The strain along [110] under uniaxial stress is varied until the minimum direct gap of ZnS (zinc blende) lies within 0.007 eV of 2.019 eV. The minimum direct gap is obtained with LDA in GPAW 26.7.0. Only the settings 0, +1, +2 and +3 % are available for calculation.

At +2 %, the first run yields 2.067 eV. Too high a value results. A second run at 0 % is made to find the direction and gives 2.161 eV.

A linear estimate from the last two runs places the target near +3.0 %. The run at +3 %, the nearest available setting, gives 2.020 eV. The deviation from 2.019 eV is within the tolerance. In total, the search took three runs.